# Tuning the volume per atom of Cu2HgSnSe4 (I-42m) by biaxial strain in the (001) plane

This workflow looks for the biaxial strain in the (001) plane that brings the volume per atom of Cu2HgSnSe4 (I-42m) to 24.76 Å³, allowing a deviation of 0.03 Å³, and answers the question with AM05 calculations in SIESTA 5.4.2. No runs can be made between the listed settings, which are -2, -1, 0, +1 and +2 %.

Starting at 0 %, the workflow obtains 25.07 Å³.

The value obtained so far is too high. Because stretching a crystal usually gives it more volume, the search moves to -2 %, which gives 24.76 Å³.

The result is within the tolerance, so the workflow accepts it and stops the search.